Screening crystals that contain aluminium for a target formation energy

Among 12 crystals that contain aluminium, which one has a formation energy of -2.951 eV/atom, to within 0.100 eV/atom? Candidates are calculated one after the other with LDA in VASP.

The table below lists the previously calculated mean nearest-neighbour distance for each of the candidates.

<table>
<tr><th>candidate</th><th>structure</th><th>mean nearest-neighbour distance (Å)</th></tr>
<tr><td>Sc3Al2N5</td><td>I4/mmm</td><td>2.098</td></tr>
<tr><td>AlCu5Hg2</td><td>I4/mmm</td><td>2.534</td></tr>
<tr><td>AlMoO4</td><td>Cmmm</td><td>1.879</td></tr>
<tr><td>Al3Pd2</td><td>P-3m1</td><td>2.512</td></tr>
<tr><td>Al3In3Sb5As</td><td>P3m1</td><td>2.667</td></tr>
<tr><td>YSc2AlN4</td><td>Pmmm</td><td>2.157</td></tr>
<tr><td>AlGa2InS6</td><td>R3</td><td>2.382</td></tr>
<tr><td>Al3InO6</td><td>C2/m</td><td>1.824</td></tr>
<tr><td>Al2BiAs</td><td>P3m1</td><td>2.541</td></tr>
<tr><td>Al2PdSn2</td><td>P-3m1</td><td>2.694</td></tr>
<tr><td>Li3AlGa2O6</td><td>C2/m</td><td>1.970</td></tr>
<tr><td>Nb2Al3Ir</td><td>P6_3/mmc</td><td>2.585</td></tr>
</table>

The selection of candidates is guided by earlier results for crystals that contain aluminium, in which a larger mean nearest-neighbour distance mostly goes with a higher formation energy.

1. The first candidate is Al3In3Sb5As, whose formation energy comes out as -0.111 eV/atom.
2. The value lies above the target. The search therefore moves to AlMoO4, whose mean nearest-neighbour distance of 1.879 Å is smaller, and obtains -2.814 eV/atom.
3. A straight line through the last two results places the target at a mean nearest-neighbour distance of about 1.839 Å. Of the remaining candidates, Al3InO6 comes closest, at 1.824 Å, and gives -2.960 eV/atom.

This crystal meets the criterion, and no further candidates need to be examined.